# Adjusting the pressure to reach a wanted change in volume per atom in Nb (bcc)

Problem: at which pressure does the change in volume per atom of Nb (bcc) reach -3.12 %, within 0.20 %? We answer this with calculations using PBEsol in VASP 6.6.1. Only the settings 3, 6, 9 and 12 GPa are available for the calculations.

At 3 GPa, the calculation gives -1.54 %.

The first setting lies at the end of the range. Its value is too high. So the search continues on the one side that is left, with 9 GPa. This gives -4.36 %.

A linear estimate from the last two runs gives about 6.4 GPa. The nearest setting we can use is 6 GPa. There the value is -2.99 %.

The result agrees with the target -3.12 % within the tolerance. We stop after three runs.